Target: a band gap of 1.334 eV for CdSe (wurtzite), within 0.030 eV. Setting: thickness of a film with (10-10) faces. Method: PBE in GPAW. Calculations are available only at 3.8, 7.6, 11.4 and 15.2 Å.

A first run at 11.4 Å yields 1.134 eV. Too low so far. With one run, the way is unclear. We test 15.2 Å, which gives 1.008 eV.

Wrong direction. The next setting, 7.6 Å, lies on the other side and gives 1.326 eV. The target is reached at 7.6 Å, with 1.326 eV. In total, we made three runs.

The following table gives every run in sequence.

```
thickness (Å),band gap (eV)
11.4,1.134
15.2,1.008
7.6,1.326
```